Adjusting the strain along [100] under uniaxial stress to set the volume per atom of Al2Ga3InSb6 (Cm)

Using PBEsol in SIESTA, we look for the strain along [100] under uniaxial stress that gives Al2Ga3InSb6 (Cm) a volume per atom of 24.106 Å³, within 0.004 Å³. We are restricted to the settings -1.6, -0.8, 0, +0.8 and +1.6 %, since these are the only ones for which calculations can be run.

We begin at 0 % and obtain 24.014 Å³.

The value so far is too low. Since stretching a crystal usually gives it more volume, the next setting lies on the side that corrects this, and it is +0.8 %. It gives 24.095 Å³.

Continuing in the same direction to +1.6 %, since the last step fell short, we find 24.105 Å³.

This is close enough to the target, and no further run is needed.

All runs discussed so far are collected in the following table, in the order in which they were carried out.

```
strain (%)  volume per atom (Å³)
0                         24.014
0.8                       24.095
1.6                       24.105
```